# A search over films with (110) faces for a given ionisation energy

Using HSE06@PBE in GPAW 26.7.0, the ionisation energy of 12 films with (110) faces is calculated one at a time until one comes to 6.543 eV, within 0.200 eV. I should mention that the geometries were relaxed with PBE before these calculations were done.

Here is the band gap of each candidate, as known from earlier calculations:

```
candidate	crystal structure	film	band gap (eV)
LaOF(110)	half-Heusler	4.1 Å	5.531
Cd3TeSe2(110)	–	13 Å, Te at the surface	1.537
Si3GeC2(110)	C222_1	13.7 Å	1.174
HfSiO4(110)	I4_1/amd	9.4 Å	6.171
CsRbGeF6(110)	F-43m	12.7 Å	8.096
GaAgSe2(110)	I-42d	8.6 Å	2.224
Li2BrCl(110)	P4/mmm	5.3 Å	6.457
In5Sb3P2(110)	–	12 Å, P at the surface	0.552
ZnO(110)	zinc blende	6.5 Å	2.949
Ca3BN3(110)	P4/mmm	7.6 Å	1.857
ZnCl2(110)	I-42d	10.3 Å	5.106
LiZnN(110)	–	10 Å, Li at the surface	1.487
```

Earlier results for films with (110) faces show that those with a larger band gap mostly have a higher ionisation energy, so I used that to guide the choice.

I started with Si3GeC2(110), which gave 5.032 eV.

Since the result is below the target, I moved to a larger band gap and took ZnO(110) (2.949 eV), which gave 7.526 eV.

A linear estimate from the last two results points to a band gap of about 2.249 eV. I took GaAgSe2(110), the nearest of those left with 2.224 eV, and got 6.403 eV.

That matches the target of 6.543 eV within the tolerance, so this is the crystal I was looking for. It took three runs to find it.